**Step by step: choosing the biaxial strain in the (100) plane for a wanted minimum direct gap in PtSnS4 (C2/m)**

Suppose we need the minimum direct gap of PtSnS4 (C2/m) to be 1.20 eV, to within 0.01 eV. At which biaxial strain in the (100) plane does that happen? Calculations with LDA in GPAW can tell us. These calculations start from structures that had already been relaxed with PBE+D3(BJ). You cannot pick any value you like here. Runs are possible at -2, -1, 0, +1 and +2 %, and at no other settings.

At +2 %, the first run comes out at 1.00 eV. Because we started at an extreme setting and the result was too low, there is only one direction left to go. Next comes +1 %, which gives 1.09 eV. From the last two runs, a linear estimate puts the target at roughly -0.2 %. We take 0 %, the nearest available setting, and obtain 1.14 eV. Using a straight line through the two latest results, the estimate is about -1.2 %. The closest setting we can use is -1 %, and it yields 1.17 eV. Next, we draw a straight line through the last two points. It meets the target near -2.0 %, so we run at -2 %, the closest setting, and get 1.20 eV. This result is close enough to the target of 1.20 eV, and the search stops here after five runs.